We looked for the strain along [001] under uniaxial stress at which the minimum direct gap of Ca3SbN (Pm-3m) comes to 0.511 eV, allowing a tolerance of 0.005 eV. Each run used SCAN in VASP 6.6.1. Structures were relaxed with PBEsol first, and the properties were then calculated on those fixed structures with a different method. Calculations are available only at the following settings: 0, +1.2, +2.4 and +3.6 %.

The search begins at 0 %, which gives 0.614 eV. The first run sat at one end of the available settings and its value came out too high. That leaves only the settings on one side, so the next run uses +1.2 %, which gives 0.584 eV. A straight line through the last two runs reaches the target at about +4.1 %. The nearest available setting is +3.6 %, which gives 0.511 eV. That meets the target within the tolerance, which ends the search after three runs.